A search over biaxial strain in the (100) plane for a chosen minimum direct gap of Ga6AsP5 (Pmm2)

For Ga6AsP5 (Pmm2), the question was at which biaxial strain in the (100) plane its minimum direct gap would equal 0.93 eV, to within 0.02 eV. Runs with LDA in GPAW 26.7.0 were made to answer it. The crystal structures had been relaxed with PBE before these calculations were made. Only the settings -0.8, 0, +0.8 and +1.6 % were available for the runs.

A first run was made at −0.8 % and gave 1.24 eV. At the outermost setting the value was too high. This left the settings on one side only, and of these 0 % was taken next. It gave 1.10 eV. A straight line through the last two runs reached the target at about +0.97 %. The nearest available setting was +0.8 %, which gave 0.94 eV. This was within the tolerance, and the search ended there.

The runs were recorded as follows, listed in the order of execution.

| strain (%) | minimum direct gap (eV) |
|---|---|
| −0.8 | 1.24 |
| 0 | 1.10 |
| 0.8 | 0.94 |